### Share of Sb replaced by As as a control parameter for the formation energy of CoSbS (P2_13)

The formation energy of CoSbS (P2_13) was calculated with GPAW at the PBEsol level for several values of the share of Sb replaced by As, until a value of -0.58 eV/atom was reached within 0.01 eV/atom. The search is limited to the values 0, 25, 50, 75 and 100 %, at which calculations can be performed.

The first calculation, performed at 50 %, yielded -0.50 eV/atom. The first result is above the target, so a second point at 25 % was calculated to find the direction of change. A value of -0.49 eV/atom was obtained. The result moved away from the target. A run at 75 %, on the other side, gave -0.53 eV/atom. A further step in the same direction was taken to 100 %, because the previous one had fallen short. This gave -0.58 eV/atom. Agreement within the tolerance was thereby reached after four runs, and the search was ended.